We look for the pressure that brings the lattice parameter c of Li5Cl2F3 (R-3m) to 37.6140 Å, to within 0.0700 Å, calculating with PBEsol in VASP 6.6.1. The settings available for the runs were 0, 1.5, 3 and 6 GPa, and no others.

Our first run is at 0 GPa, and it comes out at 38.3746 Å. The value so far is too high. Since pressure usually shortens the lattice parameters, the next setting should lie on the side that corrects this, so we try 3 GPa, which gives 37.6032 Å.

Since the result now agrees with the target within the tolerance, no further runs are needed. To hit 37.6140 Å exactly, interpolation between the runs suggests about 2.96 GPa.